Screening crystals that contain nitrogen for a target elastic constant C11

This search examines 12 crystals that contain nitrogen for an elastic constant C11 of 308.6 GPa, with a tolerance of 9.0 GPa. Each candidate is calculated individually with r2SCAN, using the unnamed code. Earlier calculations provide the formation energy for every candidate, as given in the following table.

```
candidate,formation energy (eV/atom)
YAlN2 (P4/mmm),-1.19
Cu3N (ReO3 type),0.24
Zr2HfCN2 (P-3m1),-1.68
La2Si3N4O3 (P-42_1m),-2.32
TiMoN (R3m),-0.87
Zr2HfNbN4 (I-4m2),-1.72
TiInN2 (P4/mmm),-0.62
Zr2HfC2N (P3m1),-1.42
TaVN (P3m1),-0.94
AlIn3Sb3N (P3m1),0.06
Sc3TiN4 (Pm-3m),-2.12
ZnGeN2 (R3m),-0.13
```

Earlier results for crystals that contain nitrogen show that those with a higher formation energy mostly have a lower elastic constant C11. This guides the choice of candidates.

The first calculation, for Sc3TiN4, gives 473.5 GPa. This is too high, so a crystal with a higher formation energy is taken next. The choice is YAlN2, with a formation energy of -1.19 eV/atom, and it gives 384.9 GPa. Drawing a straight line through the two most recent results, one expects the target at a formation energy of roughly -0.39 eV/atom. Among those left, TiInN2 (-0.62 eV/atom) is nearest, and its result is 423.5 GPa. Contrary to expectation, the result for TiInN2 moves away from the target. Since the formation energy does not account for everything, the search is continued. As the result exceeds the target, the next candidate should have a higher formation energy. AlIn3Sb3N, at 0.06 eV/atom, is chosen and yields 64.9 GPa. A straight line through the last two results puts the target at a formation energy of about -0.40 eV/atom. Of the remaining candidates, ZnGeN2 comes closest, at -0.13 eV/atom, and gives 304.4 GPa. Accordingly, this is the crystal sought, and the search is concluded.